## Searching crystals that contain magnesium for a crystal with the maximum zone-centre phonon frequency without LO shift I need

Among 11 crystals that contain magnesium, I looked for one with a maximum zone-centre phonon frequency without LO shift of 356 cm⁻¹ (within 10 cm⁻¹), calculating the candidates one after another with PET-MAD-S 1.6 in UPET 0.3.1.

Each candidate comes with a known mean atomic mass, listed here.

| candidate | mean atomic mass (u) |
|---|---|
| Mg4CdSe4S (Imm2) | 56 |
| Mg2PbSeS2 (P3m1) | 66 |
| Mg2Zn3HgTe6 (P3m1) | 101 |
| Mg2Zn3CdTe6 (P3m1) | 94 |
| Mg3Te2Se (P3m1) | 68 |
| MgZnAsCl (P3m1) | 50 |
| Mg4TeSeS2 (P3m1) | 46 |
| La2MgCdAg4 (P4/mmm) | 106 |
| Mg3AsP (Cmme) | 36 |
| MgTiF6 (R-3) | 23 |
| SrMgF4 (Pmn2_1) | 31 |

The choice of candidates is guided by earlier results for crystals that contain magnesium, in which a higher mean atomic mass has mostly gone together with a lower maximum zone-centre phonon frequency without LO shift.

Starting with La2MgCdAg4, the calculation gives 167 cm⁻¹.

Being too low, this calls for a candidate with a mean atomic mass that is lower. Mg3Te2Se, at 68 u, gives 312 cm⁻¹.

From a straight line through the last two points, the target should lie at a mean atomic mass of around 56 u. Mg4CdSe4S, at 56 u, is the closest of those left and gives 356 cm⁻¹.

This is the one we were after, which ends the search after three runs.